The aim is to find, among 11 sulfur vacancies, a crystal whose defect formation energy is 3.85 eV to within 0.08 eV. Candidates were calculated one after another using PET-OMat-S+D3(BJ) in UPET 0.3.1. For each candidate, the maximum shift of a host atom has already been calculated. These values are collected below.

```json
[
  {"candidate": "Sn2SeS3", "crystal structure": "P3m1", "defect": "S vacancy (site 2 of 3), −1% biaxial strain in the (0001) plane, cell of 23 atoms", "max. shift of a host atom (Å)": 0.77},
  {"candidate": "Ga2TeS2", "crystal structure": "I4_1md", "defect": "S vacancy, cell of 29 atoms", "max. shift of a host atom (Å)": 0.97},
  {"candidate": "GaInS2", "crystal structure": "P-6m2", "defect": "S vacancy (next to 3 In), cell of 31 atoms", "max. shift of a host atom (Å)": 0.25},
  {"candidate": "Mo2Te2SeS", "crystal structure": "P3m1", "defect": "S vacancy, cell of 23 atoms", "max. shift of a host atom (Å)": 0.13},
  {"candidate": "MgZnCd2S4", "crystal structure": "Pm", "defect": "S vacancy (next to 1 Cd, 1 Mg and 2 Zn), −1.2% biaxial strain in the (001) plane, cell of 31 atoms", "max. shift of a host atom (Å)": 1.01},
  {"candidate": "WMoSeS3", "crystal structure": "P3m1", "defect": "S vacancy (site 4 of 6), cell of 35 atoms", "max. shift of a host atom (Å)": 0.11},
  {"candidate": "SnS2", "crystal structure": "CdI2 type", "defect": "S vacancy, −1.2% biaxial strain in the (0001) plane, cell of 26 atoms", "max. shift of a host atom (Å)": 0.76},
  {"candidate": "Mo2SeS3", "crystal structure": "P-3m1", "defect": "S vacancy (site 1 of 3), cell of 35 atoms", "max. shift of a host atom (Å)": 0.11},
  {"candidate": "W4TeS7", "crystal structure": "P3m1", "defect": "S vacancy (site 7 of 7), cell of 35 atoms", "max. shift of a host atom (Å)": 0.05},
  {"candidate": "Hf2Sn2Se5S3", "crystal structure": "Pm", "defect": "S vacancy (site 3 of 3), cell of 23 atoms", "max. shift of a host atom (Å)": 0.41},
  {"candidate": "Mg3ZnS4", "crystal structure": "Pm-3m", "defect": "S vacancy (next to 6 Mg), cell of 31 atoms", "max. shift of a host atom (Å)": 0.02}
]
```

In earlier results for sulfur vacancies, crystals with a larger maximum shift of a host atom have mostly shown a lower defect formation energy. This observation is used to choose among the candidates.

Starting with the S vacancy in WMoSeS3, the result is 3.54 eV. To raise the result, a candidate with a smaller maximum shift of a host atom is needed. The S vacancy in Mg3ZnS4, at 0.02 Å, gives 4.66 eV. The next candidate is the S vacancy in W4TeS7, selected for its larger maximum shift of a host atom of 0.05 Å, since the previous value was too high. Its result is 3.74 eV. The search ends here without a match. Going by the results so far and the rule that guided the search, the wanted crystal should have a maximum shift of a host atom between 0.02 Å and 0.05 Å, but none of the untried candidates falls in that range. The closest result was that of the S vacancy in W4TeS7, at 3.74 eV.